Which of the crystals of space group I4/mcm reaches the wanted maximum zone-centre phonon frequency without LO shift

This section follows a search through 13 crystals of space group I4/mcm for a maximum zone-centre phonon frequency without LO shift of 814 cm⁻¹, with a tolerance of 30 cm⁻¹, where each candidate was calculated in turn with PBEsol in VASP 6.6.1. Previous calculations supply the volume per atom for all candidates, listed in the table that follows.

| candidate | volume per atom (Å³) |
|---|---|
| CaTiO3 | 11.09 |
| YAlO3 | 9.99 |
| KInTe2 | 33.33 |
| In2Ni | 18.09 |
| CuBi2 | 23.32 |
| KAuF4 | 17.18 |
| Hf2Ga | 19.06 |
| Th2Al | 27.14 |
| Mg2Ni | 16.71 |
| RbInTe2 | 35.34 |
| GaTlS2 | 22.87 |
| Cs3MgCl5 | 33.96 |
| AlInO3 | 9.92 |

For crystals of space group I4/mcm, previous results indicate that the maximum zone-centre phonon frequency without LO shift is mostly lower when the volume per atom is larger, and the search made use of this.

1. The search begins with AlInO3, which gives a maximum zone-centre phonon frequency without LO shift of 880 cm⁻¹.
2. To bring the value down, the search moves to a larger volume per atom and takes CaTiO3 (11.09 Å³), which gives 827 cm⁻¹.

That matches 814 cm⁻¹ within the tolerance, so this crystal is the one being looked for.